For Pt (fcc), we search for the share of Pt replaced by Ni that brings the shear modulus to 84.2 GPa, within 1.0 GPa. Each run uses MEAM in LAMMPS 22 Jul 2025. Only the settings 0, 25, 50, 75 and 100 % are available for a run, and the search stays within them.

The search begins at 0 %, which gives 66.2 GPa.

The search starts at the end of the available range, but the value there is too low. As a result, every remaining candidate lies on one side, and 25 % comes next. It yields 75.5 GPa.

From a straight line through the last two points, the target lies at about 48 %. The nearest setting, 50 %, gives 84.6 GPa.

That is close enough to the target of 84.2 GPa, and the search ends here.